Adjusting the biaxial strain in the (0001) plane to set the mean nearest-neighbour distance of NaBiS2 (R-3m)

The search concerned NaBiS2 (R-3m): at which biaxial strain in the (0001) plane would its mean nearest-neighbour distance be 2.8628 Å, within 0.0010 Å? It was carried out with PBEsol in VASP 6.6.1. Only the settings 0, +0.75, +1.5 and +2.25 % were open to calculation.

Starting at 0 %, the calculation gave 2.8409 Å. Because stretching a crystal usually moves its atoms apart, and the value up to this point was too low, +1.5 % was taken as the next setting. It yielded 2.8555 Å.

The last two runs, joined by a straight line, pointed to about +2.25 %. The next run was therefore made at +2.25 %, the nearest setting available, and gave 2.8628 Å. The result was therefore close enough to the target of 2.8628 Å, and no further runs were made.